## Search over biaxial strain in the (001) plane for a target volume per atom in Li2CuS2 (P-4m2)

The task is to find the biaxial strain in the (001) plane at which the volume per atom of Li2CuS2 (P-4m2) reaches 16.22 Å³, within 0.05 Å³, using PET-OMAD-S calculations in UPET 0.3.1. The available settings were limited to -3, -1.5, 0, +1.5 and +3 %.

With the setting at 0 %, the first result is 16.49 Å³. With the value too high, the choice of the next setting follows from the fact that stretching a crystal usually gives it more volume. It is -3 %, with a result of 15.99 Å³. According to a straight line through the two latest runs, the target should be met near -1.6 %. The nearest setting, -1.5 %, gives 16.24 Å³. This is within the tolerance, and the search ends after three runs.